# Screening of crystals that contain germanium for a target minimum direct gap

This section searches 16 crystals that contain germanium for a minimum direct gap of 1.647 eV within 0.100 eV, calculating one candidate at a time with AM05 in VASP. Structural relaxation preceded the calculations and was carried out with PBE.

For all candidates the mean atomic mass is available in advance. It is listed below.

| candidate | mean atomic mass (u) |
|---|---|
| In2SiGeO7 (Cm) | 40 |
| Si4Ge (C2/m) | 37 |
| HfGeO4 (P-4m2) | 53 |
| Ge4Se5S3 (C2) | 65 |
| ZrGe3Sn2O9 (P-3m1) | 46 |
| Si6GeC7 (R3m) | 23 |
| HfGe2SnO8 (Cm) | 48 |
| Si2GeO6 (C222) | 25 |
| SiGe5N8 (Pm) | 36 |
| Si2Ge (C2/m) | 43 |
| SiGeO4 (P2_1/c) | 27 |
| SiGeN2O (Cc) | 29 |
| Zr2HfGeO8 (Pmm2) | 47 |
| ZnGeN2 (Pna2_1) | 42 |
| MgGeO3 (R-3) | 29 |
| Ge3N4 (P6_3/m) | 39 |

For crystals that contain germanium, previous calculations indicate that the minimum direct gap is mostly smaller where the mean atomic mass is higher. The candidates are selected on this basis. Starting with Si2Ge, one obtains 0.518 eV. Since the value is too low, the search moves to a lower mean atomic mass and takes SiGeN2O (29 u), which yields 3.604 eV. Since the value is too high, the search moves to a higher mean atomic mass and takes ZnGeN2 (42 u), which yields 1.655 eV. The crystal sought has thereby been found, after three runs in total.